Using GPAW and PBE, we search for the biaxial strain in the (001) plane at which ScFeRh (Imma) reaches a net spin moment per atom of 0.652 μB within 0.005 μB. Calculations are available only at the following settings: -3, -1.5, 0, +1.5 and +3 %.

We begin at +3 % and obtain 0.747 μB. Here the first result is too high, and it came from an extreme setting. That leaves settings on one side only. Taking 0 % next, we obtain 0.687 μB.

A straight line through the last two runs reaches the target at about −1.8 %. The nearest available setting is −1.5 %, which gives 0.661 μB. Continuing in the same direction to −3 % gives 0.638 μB. Since −3 % and −1.5 % are neighbours and their results straddle 0.652 μB without either falling within the tolerance, no available setting fits. The best we can do is −1.5 %, at 0.661 μB. Drawing a straight line between the two results, the target is reached at about −2.1 %.